This entry looks for a minimum direct gap of 0.985 eV, to within 0.100 eV, among 13 crystals of four elements, calculating one candidate at a time with PBE in the unnamed code. From earlier runs, the formation energy of each candidate is as follows.

```
candidate	structure	formation energy (eV/atom)
K4NbSbO6	P3	-1.813
SnPbSeS	R3m	-0.487
LuYSc2O6	P4/mmm	-2.975
YSc2In2N5	R3m	-0.923
KZr2BiO6	Fm-3m	-2.423
K2Cd2I3Cl3	P-4m2	-1.202
Ba3HfTi2O9	P4mm	-3.159
Zn3CdHgSe5	Imm2	-0.580
BaSrZr2O6	Cmmm	-3.267
Al4SbAs2P	Cm	-0.409
Li2TaNbO6	P4/m	-2.542
ScAgSO	I-4m2	-1.392
HfTi2Sn3O9	P4mm	-2.322
```

Guiding the choice: in earlier results for crystals of four elements, those with a higher formation energy mostly had a smaller minimum direct gap. First candidate: YSc2In2N5, with a minimum direct gap of 1.756 eV. Above target, so the next pick is Al4SbAs2P, whose formation energy, -0.409 eV/atom, is higher. Result: 0.988 eV. Close enough to 0.985 eV. This crystal is the one, found after two runs.